It is to be determined at which pressure a lattice parameter c of 3.3993 Å ± 0.0050 Å is obtained for ThAu2 (P6/mmm). r2SCAN+SOC calculations are run in the unnamed code for this. Runs can be performed at the following settings only: 0, 1.5, 3, 4.5 and 6 GPa.

A starting run at 0 GPa yields 3.4871 Å. It is known that pressure usually shortens the lattice parameters. With the current value too high, the search was therefore moved to 1.5 GPa, which gave 3.4562 Å. About 4.3 GPa is obtained as a linear estimate from the last two runs. 4.5 GPa is the nearest setting available, and 3.4017 Å is found there. With this, the target of 3.3993 Å is met within the tolerance, and the search is ended.